# Which of the crystals of space group Imm2 that contain selenium has the wanted density

I looked for a crystal among 9 crystals of space group Imm2 that contain selenium whose density is 9.246 g/cm³, allowing 0.200 g/cm³ either way, using PBE+D3(BJ) in VASP 6.6.1 on one candidate at a time. For each candidate the table gives the known mean atomic mass.

```
candidate  mean atomic mass (u)
W3MoSe2S6                 83.15
ZrNb2WSe8                 91.05
In2Se3                    93.31
W2TeSe3                  122.03
WMoTeSe3                 107.38
Mo3SnSe8                  86.53
VW3Se2S6                  79.40
TaWTeSe3                 121.55
LiSe2ClO2                 38.72
```

The choice is guided by earlier results for crystals of space group Imm2 that contain selenium, where a higher mean atomic mass has mostly come with a higher density. Starting with W3MoSe2S6, I obtain a density of 7.657 g/cm³. To bring the value up I go to a higher mean atomic mass: WMoTeSe3 at 107.38 u gives 8.518 g/cm³. The value falls short, so the next candidate is TaWTeSe3, with the higher mean atomic mass of 121.55 u. I get 9.292 g/cm³. This is the crystal I was looking for.